Calculations with PBE in VASP determine the biaxial strain in the (100) plane at which the volume per atom of MgZn2CdO4 (Pm) comes to 13.385 Å³, within 0.010 Å³. The available settings are limited to 0, +1, +2 and +3 %.

A first calculation at 0 % yields 13.354 Å³. It is known that stretching a crystal usually gives it more volume. The value so far being too low, +2 % was chosen next and gave 13.449 Å³. A straight line through the last two runs reaches the target at about +0.7 %. The nearest available setting, +1 %, gives 13.408 Å³. The target of 13.385 Å³ falls between the results of the neighbouring settings 0 % and +1 %. No setting lies between them, and neither result is within the tolerance. +1 % gives the closest value, 13.408 Å³. Linear interpolation estimates the crossing at about +0.6 %.